Calculations with PBE0@PBE in GPAW are used to find the biaxial strain in the (0001) plane at which the minimum direct gap of BN (P-6m2) comes to 6.28 eV, within 0.03 eV. Prior to these calculations, all structures were relaxed with rev-vdW-DF2. Runs are possible at -3, -1.5, 0, +1.5 and +3 % and at no other settings.

A first run was made at 0 %, giving 6.53 eV.

As the value is too high and the direction could not yet be judged, a second run was carried out at +3 %. A value of 6.28 eV was obtained.

With 6.28 eV at +3 %, the target is reached within the tolerance after two runs.